The goal is to find, among 12 crystals that contain germanium, one with a formation energy of -0.3358 eV/atom to within 0.0700 eV/atom. We compute the formation energy candidate by candidate, using MACE-MPA-0 in MACE. We can write down the mean nearest-neighbour distance for each candidate, since earlier calculations already give it:

| candidate | mean nearest-neighbour distance (Å) |
|---|---|
| Ti2Ni2SiGe (P2_1/m) | 2.4247 |
| Zn2SiGeP4 (Pc) | 2.3125 |
| TiGeN2O (Cc) | 1.8161 |
| Mn2CoGe (F-43m) | 2.4902 |
| ZrHfGe2O8 (P2) | 1.9311 |
| Ge2Pb2Te3Se (Pmmm) | 3.0812 |
| Mg2Ge2Sb3P (C2) | 2.5162 |
| Pd6SiGe2 (P3) | 2.4998 |
| VW4Si9Ge (I4mm) | 2.5824 |
| MgZnGeSnO6 (R3) | 1.9755 |
| GeSnO4 (P321) | 1.8336 |
| Ba3GeTe4 (Pm-3m) | 3.4396 |

Earlier results for crystals that contain germanium show that those with a larger mean nearest-neighbour distance mostly have a higher formation energy, so we use that to choose.

1. Starting with Pd6SiGe2, we get a formation energy of -0.5862 eV/atom.
2. This undershoots. The search turns to VW4Si9Ge, whose mean nearest-neighbour distance is larger at 2.5824 Å. The result is -0.3340 eV/atom.

This is the crystal that meets -0.3358 eV/atom, and we stop.